We want the mean nearest-neighbour distance of CdTe (wurtzite) to be 2.8254 Å, within 0.0005 Å. The question is which biaxial strain in the (10-10) plane gives this. Calculations with PBEsol in Quantum ESPRESSO answer it. The runs can be done at 0, +1, +2 and +3 %. No other settings are possible.

At 0 %, the first calculation gives 2.8147 Å.

The value so far is too low. We know that stretching a crystal usually moves its atoms apart. So the next setting is +2 %, on the side this points to. It gives 2.8219 Å.

The last two runs define a straight line. On it, the target lies at roughly +3.0 %. The closest setting we can use is +3 %, which gives 2.8257 Å.

The target of 2.8254 Å is reached within the tolerance. The search ends after three runs.